This search covers 15 crystals of space group Cmmm. The aim is a mean nearest-neighbour distance of 2.098 Å, within 0.030 Å, calculated with PET-OMAD-S in UPET 0.3.1, one crystal after another. The table below gives the mean atomic mass, known in advance, for each candidate.

| candidate | mean atomic mass (u) |
|---|---|
| ZrSi | 59.7 |
| NbBiO4 | 61.0 |
| BaCaZr2O6 | 45.6 |
| TiSiO4 | 23.3 |
| SrCaCu4Si4 | 49.4 |
| WMoS6 | 59.0 |
| Co2NiSi6 | 38.3 |
| Al3Rh2Ir | 79.8 |
| In3Ni2Pd | 94.7 |
| W2SO9 | 45.3 |
| Ti6TaNbSi8 | 49.1 |
| SnSeO4 | 43.6 |
| YScInN3 | 48.5 |
| Ag6ICl5 | 79.3 |
| ZrHf2TiN4 | 69.0 |

For crystals of space group Cmmm, earlier results link a higher mean atomic mass to a larger mean nearest-neighbour distance in most cases. That guides which candidate comes next.

We begin the search at In3Ni2Pd, which yields 2.648 Å.

Too high. We pick NbBiO4 with a lower mean atomic mass of 61.0 u and obtain 2.038 Å.

That is too low, so we move to a crystal with a higher mean atomic mass: ZrHf2TiN4, at 69.0 u. It gives 2.195 Å.

The search stops here after three runs. The results so far and the search rule put the wanted mean atomic mass between 61.0 u and 69.0 u, but none of the untried candidates falls in that range. The closest result is 2.038 Å for NbBiO4.